Which of 12 crystals that contain europium has a mean nearest-neighbour distance of 2.634 Å, within 0.030 Å? The candidates are calculated one by one with MACE-MPA-0 in MACE 0.3.16.

The mean atomic mass of each candidate is already known and is listed below.

```json
[
  {"candidate": "EuZn2SeC (P3m1)", "mean atomic mass (u)": 74.74},
  {"candidate": "EuZrSO2 (P4/mmm)", "mean atomic mass (u)": 61.45},
  {"candidate": "EuZn2AsP (P3m1)", "mean atomic mass (u)": 77.72},
  {"candidate": "EuZn2P2 (P-3m1)", "mean atomic mass (u)": 68.93},
  {"candidate": "Eu2ZrTiO6 (P4/mmm)", "mean atomic mass (u)": 53.90},
  {"candidate": "Eu2TeS (P4/mmm)", "mean atomic mass (u)": 115.90},
  {"candidate": "EuSi2 (P4_132)", "mean atomic mass (u)": 69.38},
  {"candidate": "Eu3LuCd2Hg2 (P-4m2)", "mean atomic mass (u)": 157.11},
  {"candidate": "EuAl2GaAs (P3m1)", "mean atomic mass (u)": 70.11},
  {"candidate": "EuRh2Si2 (I4/mmm)", "mean atomic mass (u)": 82.79},
  {"candidate": "CaEuMn4P4 (P2/m)", "mean atomic mass (u)": 53.57},
  {"candidate": "Eu2Al3In (R-3m)", "mean atomic mass (u)": 83.28}
]
```

Earlier results for crystals that contain europium show that those with a higher mean atomic mass mostly have a larger mean nearest-neighbour distance. This guides the choice of candidates.

For Eu3LuCd2Hg2, the first candidate, the calculated mean nearest-neighbour distance is 3.303 Å. With the value too high, Eu2TeS is chosen next for its lower mean atomic mass of 115.90 u. Its result is 3.119 Å. This is too high, so a crystal with a lower mean atomic mass is taken next: EuZn2SeC, whose mean atomic mass is 74.74 u. It gives 2.313 Å. A straight line through the last two results puts the target at a mean atomic mass of about 91.13 u. Eu2Al3In comes nearest among those left, at 83.28 u. It gives 3.075 Å. A straight line through the last two results puts the target at a mean atomic mass of about 78.34 u. Of the remaining candidates, EuZn2AsP comes nearest (77.72 u), and it gives 2.606 Å. The result matches the target of 2.634 Å, so this is the crystal that was looked for.